## The pressure at which ScAlGaInO6 (Cm) attains a specified lattice parameter c

For ScAlGaInO6 (Cm), the question is which pressure yields a lattice parameter c of 5.9752 Å, within 0.0040 Å. The answer is sought through PET-MAD-S 1.6 calculations performed with UPET 0.3.1. Only the settings 0, 2.5, 5 and 7.5 GPa are accessible to the calculations.

The search begins at 0 GPa, which gives 6.0035 Å. At this stage the result is too high. It is known that pressure usually shortens the lattice parameters. The search therefore moves to 5 GPa, where the value is 5.9517 Å. From the last two runs, a linear estimate puts the target at approximately 2.7 GPa. The nearest setting that can be used is 2.5 GPa, which gives 5.9748 Å. The value is sufficiently close to the target of 5.9752 Å, and the search is complete after three runs.